Among 13 crystals of three elements, which one comes to a bulk modulus of 121.12 GPa, within 6.00 GPa? To find out, PBEsol calculations are run in GPAW, one crystal at a time. Here are the volumes per atom of all candidates, taken from earlier calculations.

| candidate | structure | volume per atom (Å³) |
|---|---|---|
| TiBeSi | P6_3/mmc | 12.44 |
| Lu2Zr2O7 | Fd-3m | 12.57 |
| GaInS3 | R3c | 19.90 |
| Ba3SeO2 | P-3m1 | 25.06 |
| AlGaBi2 | P-4m2 | 31.82 |
| MgSnAs2 | I-42d | 27.50 |
| Cs4SnS4 | P-43m | 36.88 |
| AlCu2Au | Pmmm | 13.70 |
| LiIn2Ir | Heusler | 16.69 |
| TaNbTe8 | P422 | 28.40 |
| CdSnO3 | R32 | 12.83 |
| CuAuSn2 | P-3m1 | 20.40 |
| Sc3AlN4 | Pm-3m | 10.57 |

For crystals of three elements, earlier results suggest that volume per atom and bulk modulus move in opposite directions: a larger volume per atom usually means a lower bulk modulus. This is how the candidates are chosen.

Candidate 1 is CdSnO3. The calculation gives 155.01 GPa. That is above the target, so the next candidate has a larger volume per atom: LiIn2Ir, at 16.69 Å³. It gives 119.95 GPa. So this crystal meets the target 121.12 GPa, and no further candidates need to be checked.